Finding the biaxial strain in the (001) plane that gives MgZnSi2N4 (Pc) a set volume per atom

Goal: a volume per atom of 10.34 Å³ ± 0.02 Å³ for MgZnSi2N4 (Pc), by varying the biaxial strain in the (001) plane. Calculations: PET-MAD-S 1.6+D3(BJ), UPET 0.3.1. Runs are possible only at -1, 0, +1 and +2 %.

A first run at +2 % yields 10.60 Å³. Because stretching a crystal usually gives it more volume, a value that is too high calls for 0 %. Result: 10.33 Å³. The result is close enough to 10.34 Å³, so the search is complete after two runs. Between the runs, an interpolation puts exactly 10.34 Å³ at about +0.07 %.